## Tuning the density of GaAlAs2 (P3m1) by biaxial strain in the (0001) plane

Target: a density of 4.44 g/cm³ ± 0.01 g/cm³ for GaAlAs2 (P3m1). Parameter varied: biaxial strain in the (0001) plane. Method: PBE, SIESTA. Calculations can be carried out at the following settings only: -2.4, -1.6, -0.8 and 0 %.

Run 1, at 0 %, gives 4.27 g/cm³. At this stage the result is too low, and stretching a crystal usually lowers its density. Setting -1.6 % is therefore run next. It gives 4.38 g/cm³. A straight line through the last two runs reaches the target at about -2.47 %. The nearest available setting is -2.4 %, which gives 4.44 g/cm³. That lies within the tolerance, and no further runs are needed.